We search among 13 crystals that contain germanium for one with a band gap of 4.9 eV. A difference of 0.1 eV is allowed. Each candidate is calculated in turn with HSE06@PBE in GPAW 26.7.0. The atomic positions and cells had been relaxed with PBE before these runs.

For each candidate we already know the mean atomic mass:

| candidate | structure | mean atomic mass (u) |
|---|---|---|
| Ga2Ge2O7 | C2/c | 36 |
| K2Si2Ge2O7 | P-3m1 | 30 |
| Hg4GeS6 | Cc | 97 |
| Mg2Zn2Ge3SnO12 | R3 | 35 |
| MgZnGe4O10 | Amm2 | 34 |
| HfSiGeS6 | P2 | 52 |
| Cs2Ge2Br3Cl3 | P-4m2 | 76 |
| MgZnGe2O6 | C2/c | 33 |
| Mg2SiGeO6 | Cm | 25 |
| Zr2HfGeO8 | P1 | 47 |
| GeO2 | Pna2_1 | 35 |
| GeO2 | P6_322 | 35 |
| HfGe2N4 | Pm | 54 |

Earlier results for crystals that contain germanium show a pattern. Those with a higher mean atomic mass mostly have a smaller band gap. We use this to choose the next candidate.

1. Our first choice is HfGe2N4. The calculated band gap is 2.5 eV.
2. This lies below the target. So we move to a lower mean atomic mass. Mg2SiGeO6 has 25 u and gives 5.0 eV.

The result is close enough to 4.9 eV, and the search stops here.